## What share of In replaced by Al gives InP (zinc blende) the Debye temperature we are after

To find the share of In replaced by Al at which InP (zinc blende) has a Debye temperature of 385 K (within 10 K), I did a series of GFN1-xTB runs with tblite 0.8.0. We can run at 0, 50, 75 and 100 %, but not at anything in between or beyond those.

The first run, at 0 %, gave 264 K. The first run used a setting at one end of the range, and its result was too low. That leaves only the settings on one side, so I tried 50 % next, which gave 328 K. Drawing a straight line through the last two results gives about 95 % for the target. The closest setting I could use was 100 %, and there the result was 472 K. A linear estimate from the last two points puts the target at roughly 70 %, so the next run was at 75 %, the closest available setting, giving 380 K. That falls within the tolerance, so no further runs were needed.